At which pressure does the density of Cu3Pt (Cu3Au type) come to 13.68 g/cm³, within 0.03 g/cm³? We determine this with PBEsol in the unnamed code. The available settings are 0, 3, 6, 9 and 12 GPa, and no others.

A first calculation at 0 GPa gives 12.99 g/cm³. The value so far is too low. Since pressure raises the density, the next run moves to 6 GPa, which gives 13.36 g/cm³.

From a linear estimate through the last two runs, the target lies at about 11.2 GPa. The closest setting we can use is 12 GPa, which gives 13.69 g/cm³. This lies within the tolerance of the target, so the search ends.

For reference, the table below collects every run from the preceding paragraphs in chronological order.

| pressure (GPa) | density (g/cm³) |
|---|---|
| 0 | 12.99 |
| 6 | 13.36 |
| 12 | 13.69 |